At which strain along [010] under uniaxial stress does the density of TaW2Mo (P2/m) reach 16.63 g/cm³, within 0.01 g/cm³? I answer this question with PBEsol calculations in Quantum ESPRESSO 7.5. The settings at which I am able to carry out runs are -2, -1, 0, +1 and +2 %.

I start with a run at 0 % and obtain 16.76 g/cm³. My result is too high at this point. Since stretching a crystal usually lowers its density, the next setting should be +2 %. It gives 16.63 g/cm³. This result lies within the tolerance of the target value, so no further run is needed.